From a set of 12 crystals that contain zinc, a crystal with an elastic constant C12 of 187.39 GPa, within 3.00 GPa, is to be found by successive PBEsol calculations with the unnamed plane-wave code.

Below, the candidates are given with the volume per atom known from earlier calculations.

| candidate | structure | volume per atom (Å³) |
|---|---|---|
| Lu4Zn2CuIr | R-3m | 19.169 |
| Y3Zn2Au | P4/mmm | 21.945 |
| Zn5Se2S3 | I-4m2 | 20.427 |
| Zn3CdSe4 | P-43m | 23.703 |
| K2ZnHgAs2 | P-6m2 | 27.881 |
| ZnNi2Si | Heusler | 11.088 |
| Mg2Zn5Te6S | R3m | 28.030 |
| Ca3ZnO4 | P4/mmm | 12.646 |
| Zn3HgSeS3 | R3m | 21.381 |
| Zn2AlAgSe4 | I-42m | 23.200 |
| MgZn4O5 | R3m | 11.789 |
| ZnCuAgSiS4 | I-4 | 18.821 |

Candidates are selected on the basis that, for crystals that contain zinc, earlier results mostly link a larger volume per atom with a lower elastic constant C12. A value of 54.01 GPa is obtained for Zn3HgSeS3, the first candidate. Since this result is too low, a crystal with a smaller volume per atom is selected next: ZnNi2Si, with 11.088 Å³, which gives 186.90 GPa. This crystal is therefore the one sought, and the search was ended after two runs.